Searching among films that contain silicon for a target work function

We search 10 films that contain silicon for one with a work function of 3.036 eV to within 0.050 eV. Candidates are calculated one after another using PBEsol in GPAW.

The mean nearest-neighbour distance of each candidate is known from earlier calculations and is listed in the following table.

| candidate | crystal structure | film | mean nearest-neighbour distance (Å) |
|---|---|---|---|
| TiSi2(100) | Fddd | 6.0 Å | 2.4812 |
| Ba3Sr2Si5(001) | – | 10 Å, Sr at the surface | 2.8584 |
| Na2AlTlSi2(100) | – | 8 Å, Tl at the surface | 2.7253 |
| Nb2W3Si10(110) | – | 11 Å, Nb at the surface | 2.5800 |
| MoSiAs(001) | – | 8 Å, As at the surface | 2.6143 |
| RuSi(110) | CsCl type | 4.1 Å | 2.4639 |
| CoSi2(111) | fluorite | 9.2 Å | 2.2923 |
| MoSi2(0001) | P6_222 | 10.9 Å | 2.4969 |
| W3Si5Ge(001) | C2 | 19.9 Å | 2.5210 |
| Zr3Ru2WSi3(010) | Amm2 | 5.9 Å | 2.5447 |

Among films that contain silicon, a larger mean nearest-neighbour distance has mostly gone together with a smaller work function in earlier results, and the choice of candidates is guided by this. The first candidate is Na2AlTlSi2(100), with a work function of 3.701 eV. With the result above the target, we continue with Ba3Sr2Si5(001), whose mean nearest-neighbour distance is larger at 2.8584 Å. It gives 3.016 eV. With this result, the crystal sought has been found, after two runs in total.